**Finding the strain along [001] under uniaxial stress that gives ZnPd (P4/mmm) a chosen volume per atom**

Which strain along [001] under uniaxial stress gives ZnPd (P4/mmm) a volume per atom of 13.725 Å³, within 0.004 Å³? This is found by calculation, with PBEsol in GPAW. No setting other than -1.6, -0.8, 0, +0.8 and +1.6 % can be run.

At 0 %, the first calculation gives 13.705 Å³. The value so far is too low. Since stretching a crystal usually gives it more volume, the next setting is +1.6 %, on the side this points to. It gives 13.751 Å³. On a linear estimate the target lies at about +0.70 %. The nearest setting that can be used is +0.8 %. It gives 13.725 Å³. This is close enough, and the search ends.